Target for Zn3Be2Te3Se2 (R3m): a lattice parameter b of 3.998 Å, within 0.003 Å. I change the share of Se replaced by S and calculate each setting with PET-MAD-S 1.6 in UPET 0.3.1. Runs are possible at 0, 25, 50, 75 and 100 % and at no other setting.

First setting tried: 50 %. Result: 4.033 Å. Too high. With a single point I cannot tell the direction, so I tried 75 % as well and got 4.014 Å. The last two runs, joined by a straight line, point to about 96 %. The closest I can take is 100 %, which gives 3.998 Å. Close enough to 3.998 Å. Search done.